Finding the strain along [010] under uniaxial stress that sets the density of Ta2WCN2 (Amm2)

For Ta2WCN2 (Amm2), the density should be 13.882 g/cm³, within 0.020 g/cm³. Which strain along [010] under uniaxial stress gives this? PBE calculations in VASP are used to find out. Runs are possible only at -3, -1.5, 0, +1.5 and +3 %.

The calculation at 0 % comes first. It gives 14.059 g/cm³. The value so far is too high. We know that stretching a crystal usually lowers its density. So the next setting is +1.5 %. It gives 13.964 g/cm³.

Draw a straight line through the last two results. It meets the target near +2.8 %. So the next run is at +3 %, which gives 13.871 g/cm³. That is close enough. The search took three runs.

The table below lists all runs in the order in which they were made.

| strain (%) | density (g/cm³) |
|---|---|
| 0 | 14.059 |
| 1.5 | 13.964 |
| 3 | 13.871 |